This search goes through 10 crystals of space group Pm-3m that contain nitrogen to find one with an elastic constant C11 of 236.8 GPa within 20.0 GPa. Candidates are calculated one by one using PBEsol in Quantum ESPRESSO 7.5.

Here are the mean nearest-neighbour distances of the candidates, all from earlier calculations.

| candidate | mean nearest-neighbour distance (Å) |
|---|---|
| Cr3InN | 2.0951 |
| Ti3NbN4 | 2.1280 |
| HfTi3CN3 | 2.1572 |
| MgHf3N4 | 2.2312 |
| Mg3GaN | 2.3056 |
| GaIn3N4 | 2.2801 |
| Ti4CN3 | 2.1122 |
| Zr4C3N | 2.3198 |
| Sr3NCl3 | 2.8297 |
| Sc3InN | 2.3910 |

Among crystals of space group Pm-3m that contain nitrogen, a larger mean nearest-neighbour distance mostly goes with a lower elastic constant C11, according to earlier results. That helps us decide which candidate to try.

For Ti3NbN4, the first crystal we try, the result is 717.0 GPa.

The value is above the target, so we go to a larger mean nearest-neighbour distance. Sc3InN, with 2.3910 Å, gives 235.1 GPa.

This crystal meets the target of 236.8 GPa within the tolerance, so we stop after two runs.